I ask at which biaxial strain in its plane the mean nearest-neighbour distance of CdF2 (single layer) reaches 2.295 Å, within 0.001 Å, and answer it with PET-OMat-S calculations in UPET. The available settings are limited to 0, +1, +2 and +3 %. No other settings can be run.

The first run, at +2 %, gives 2.304 Å. I next try 0 %, because the current value is too high and stretching a crystal usually moves its atoms apart. The run gives 2.287 Å. A straight line through the last two runs reaches the target at about +0.9 %. The nearest setting available is +1 %, which gives 2.295 Å. This result lies close enough to 2.295 Å, and the search ends after three runs.